## Biaxial strain in the (001) plane and the minimum direct gap of Ag5BrCl4 (C2/m)

This section asks one question. What biaxial strain in the (001) plane gives Ag5BrCl4 (C2/m) a minimum direct gap of 1.99 eV, within 0.01 eV? Runs with GFN1-xTB in tblite 0.8.0 settle it. These calculations start from structures relaxed beforehand with PBEsol. The available settings are -3, -1.5, 0, +1.5 and +3 %. No others can be used.

We start at -3 %. The result is 1.80 eV.

The search started from an extreme setting. That run gave a value that was too low. All remaining settings therefore lie on one side. The next choice was -1.5 %, which gave 1.86 eV.

By a linear estimate from the last two runs, the target lies near +1.7 %. The closest setting is +1.5 %. Its result is 1.94 eV.

The last two runs define a straight line. It meets the target near +3.4 %. The nearest setting we can use is +3 %, which gives 1.99 eV.

This is within the tolerance, and the search ends.